A target minimum direct gap among crystals that contain germanium

Among 11 crystals that contain germanium, we look for one with a minimum direct gap of 4.005 eV, to within 0.200 eV. Candidates are calculated one after another with B3LYP in VASP. The crystal structures had been relaxed with PBEsol beforehand. Known in advance for every candidate: the mean atomic mass.

```
candidate   structure  mean atomic mass (u)
ZrGe3O8          Cmmm                 36.43
HfGeO4           Pmmn                 52.52
Si5Ge3          P-43m                 44.79
Si4GeSnO12         C2                 27.54
SiGe3             R3m                 61.49
ZrSi4GeN8       F-43m                 27.73
TiGeO4          P-4m2                 30.75
Ge5SnN8            Pm                 42.42
Si2GeO6          C222                 24.98
SiGeO4          F-43m                 27.45
Si7Ge8Sn        P-4m2                 56.02
```

For crystals that contain germanium, earlier results indicate that the minimum direct gap is mostly smaller where the mean atomic mass is higher. The choice of candidates follows this trend.

1. Ge5SnN8 is calculated first and gives 3.428 eV.
2. To raise the result, ZrGe3O8 is taken next, with a lower mean atomic mass of 36.43 u. It gives 4.011 eV.

The tolerance is met, and the search ends with this crystal.